## A crystal with a target band gap among crystals that contain bismuth

I wanted to find, among 10 crystals that contain bismuth, one with a band gap of 1.295 eV give or take 0.050 eV. Each candidate was calculated in turn with PBE+D3(BJ) in GPAW. I took the crystal structures from an earlier relaxation with PBE and did not relax them again. The mean atomic mass is already known for every candidate, as listed below.

| candidate | structure | mean atomic mass (u) |
|---|---|---|
| Ga3BiSbP | Imm2 | 95.1 |
| Sr6BiSbN2 | Fm-3m | 88.4 |
| In4Bi3Sb | Pmma | 151.0 |
| Hg2Bi | cubic Laves | 203.4 |
| Au5Bi | R32 | 199.0 |
| KBiP2Se6 | P2_1 | 78.4 |
| Ba3La2Bi3 | P-4m2 | 164.6 |
| LiBiO3 | R-3 | 52.8 |
| NaBiS2 | Fdd2 | 74.0 |
| AlBiO4 | P3_121 | 50.0 |

For crystals that contain bismuth, earlier results show that those with a higher mean atomic mass mostly have a smaller band gap, so I used that to guide the choice.

For In4Bi3Sb, my first candidate, the band gap is 0.000 eV. The value is too low, so AlBiO4 is tried next for its lower mean atomic mass of 50.0 u. It gives 1.267 eV. So this crystal is the answer, after two runs.